We calculate the lattice parameter a of TaC (rock salt) with r2SCAN in the unnamed plane-wave code at several values of the pressure, and stop when it reaches 4.3959 Å within 0.0030 Å. At present the workflow accepts just the settings 0, 4, 8, 12 and 16 GPa.

We begin with a run at 0 GPa, which gives 4.4623 Å.

The current value is too high, and pressure usually shortens the lattice parameters. The next run therefore uses 8 GPa and returns 4.4286 Å.

By a linear estimate, the target lies at about 15.8 GPa. The run at 16 GPa, the nearest available setting, gives 4.3979 Å.

This lies within the tolerance, and the search closes after three runs.